Finding the share of Cd replaced by Zn that gives CdS (wurtzite) its target lattice parameter a

This memo tracks a search: for CdS (wurtzite), what share of Cd replaced by Zn brings the lattice parameter a to 4.1691 Å within 0.0100 Å? Each run uses PBE in VASP. The choice is restricted to the settings we can actually run, which are 0, 16.7, 66.7, 83.3 and 100 %.

Our first run is at 66.7 %. It comes out at 3.9624 Å.
Since the result is too low and a single run gives no direction, we add a run at 16.7 %, which gives 4.1387 Å.
Still short of the target after a step in the right direction, we continue to 0 %, which gives 4.2005 Å.
The search ends without a match. 0 % and 16.7 % are neighbouring settings whose results bracket 4.1691 Å, yet both miss the tolerance. Best available: 16.7 %, with 4.1387 Å. Interpolating linearly between them gives about 8 %.